The aim is to find, among 9 crystals that contain yttrium, one whose formation energy equals -3.7230 eV/atom within 0.0800 eV/atom. Candidates are calculated one at a time with HSE06, using the unnamed code.

The following table lists the volume per atom of the candidates, taken from earlier calculations.

| candidate | volume per atom (Å³) |
|---|---|
| LaYV2O8 (I-4) | 12.56 |
| Y4O (Pm-3m) | 24.54 |
| GdYSc2O6 (Pmn2_1) | 12.35 |
| Y3ZnN (Pm-3m) | 21.75 |
| YBiSeO2 (Cmcm) | 17.86 |
| Y3ScO (Pm-3m) | 23.30 |
| Y2Cu2SeSO2 (Imma) | 15.88 |
| SrYFe2O5 (P4/mmm) | 12.39 |
| Y5ScAs3Te3 (Cm) | 26.06 |

Earlier results for crystals that contain yttrium show that those with a larger volume per atom mostly have a higher formation energy. This guides the choice of candidates.

The calculation begins with YBiSeO2 and yields -2.0793 eV/atom.

The value is too high. We therefore turn to GdYSc2O6, whose volume per atom is smaller at 12.35 Å³, and obtain -3.6896 eV/atom.

With a result matching -3.7230 eV/atom, this crystal is the one sought, identified after two runs.